The question is at which share of S replaced by Se the density of LiGaS2 (R3m) equals 2.94 g/cm³, to within 0.06 g/cm³. It is answered by PBEsol calculations carried out in GPAW. Runs are available only at the following settings: 0, 25, 50, 75 and 100 %.

Run 1, at 50 %: 3.63 g/cm³. The value is too high, and the direction of change is not yet known. A second run at 25 % gives 3.31 g/cm³. The change was in the right direction but too small. Continuing to 0 % gives 2.93 g/cm³. The search is terminated: the tolerance is satisfied after three runs. The exact target value of 2.94 g/cm³ lies at about 0.7 %, according to interpolation between runs.

All runs described above are listed below in order of execution.

```
share replaced (%)  density (g/cm³)
50                             3.63
25                             3.31
0                              2.93
```